To find the strain along [111] under uniaxial stress at which FeSi (P2_13) attains a volume per atom of 10.580 Å³, within 0.010 Å³, we performed a series of r2SCAN calculations with VASP. Since runs are possible only at -1.6, -0.8, 0, +0.8 and +1.6 %, the answer is restricted to these values.

The first calculation, at +0.8 %, gives 10.732 Å³. It is known that stretching a crystal usually gives it more volume. As the current result was too high, this pointed to 0 % as the next setting, and the run there gave 10.681 Å³. From a linear estimate through the previous two runs, the target should lie at about -1.58 %. The closest setting that can be used is -1.6 %, and it gives 10.582 Å³. This is close enough to the target of 10.580 Å³ to fall within the tolerance, which ended the search.

For completeness, every run discussed in this section is collected in the following table, arranged in the order in which it was carried out.

```
strain (%)  volume per atom (Å³)
0.8                       10.732
0                         10.681
-1.6                      10.582
```